Locating the biaxial strain in the (0001) plane at which Mo2Te3Se (P3m1) attains a given band gap

We sought the biaxial strain in the (0001) plane at which the band gap of Mo2Te3Se (P3m1) reaches 0.612 eV to within 0.009 eV, using GLLB-SC calculations in GPAW. All calculations were carried out on structures relaxed beforehand with PBE+D3(BJ). Runs are available at -1.5, -0.75, 0, +0.75 and +1.5 % and at no other settings.

The search started at −1.5 %, where the value obtained was 0.801 eV. An extreme setting was used for the first run, and its value exceeded the target. The remaining candidates therefore all lay to one side of it. Moving to 0 % gave 0.756 eV. The change was in the correct direction but insufficient, and we therefore proceeded to +0.75 %, which yielded 0.718 eV. The last step moved in the right direction but not far enough, so the next calculation was made further on, at +1.5 %. It gave 0.616 eV. The result is within the tolerance, and no further runs were needed. In total the search took four runs.